We now use LAMMPS 22 Jul 2025 and Tersoff to find out at what biaxial strain in the (100) plane the in-plane stress of SiGe (C2/m) comes to -1.4 GPa, allowing a tolerance of 0.3 GPa. You cannot pick any setting you like, though. A run can be carried out at -1.5, -0.75, +0.75 and +1.5 % only.

We begin at +0.75 %, which gives 1.4 GPa.

At the moment the value is too high. It helps to recall that more stretching needs more tensile stress. Following this, we choose -0.75 %, and the result is -1.5 GPa. That falls within the tolerance, and the search is complete.